Using WC calculations in FLEUR, one crystal at a time, we look among 11 crystals that contain tungsten for a Fermi velocity of 3.228 ×10⁵ m/s, within 0.200 ×10⁵ m/s. The crystal structures used here had been relaxed beforehand with another method, PBEsol.

The table below gives the mean atomic mass of each candidate, which is known in advance.

| candidate | structure | mean atomic mass (u) |
|---|---|---|
| TiWC | P3m1 | 81.2 |
| ZrWC | P3m1 | 95.7 |
| TaNbW2 | Cmm2 | 160.4 |
| RuW | Pmma | 142.5 |
| TaNbW2 | F-43m | 160.4 |
| HfWC | P3m1 | 124.8 |
| CoW | Pmma | 121.4 |
| VWN2 | Pmm2 | 65.7 |
| WSiGe | I4mm | 94.9 |
| W2Mo | I4/mmm | 154.5 |
| WMoSi | P3m1 | 102.6 |

Earlier results for crystals that contain tungsten show that those with a higher mean atomic mass mostly have a higher Fermi velocity, and we use this to guide the choice among the candidates. For W2Mo, our first candidate, the result is 7.312 ×10⁵ m/s. Since the result is too high, we choose TiWC, whose mean atomic mass of 81.2 u is lower. The calculation gives 2.193 ×10⁵ m/s. From a linear estimate through the last two results, the target should lie at a mean atomic mass near 96.0 u. Of the candidates still open, ZrWC at 95.7 u is nearest. It gives 2.112 ×10⁵ m/s. With ZrWC the value moved the wrong way, which shows that the mean atomic mass is not the only thing that matters. We carry on. Since the result is too low, we choose CoW, whose mean atomic mass of 121.4 u is higher. The calculation gives 4.029 ×10⁵ m/s. If the last two results are joined by a straight line, the target falls at a mean atomic mass of about 110.7 u. The remaining candidate closest to this is WMoSi, with 102.6 u, and we find 3.301 ×10⁵ m/s. We have therefore found the crystal we were looking for, after five runs in total.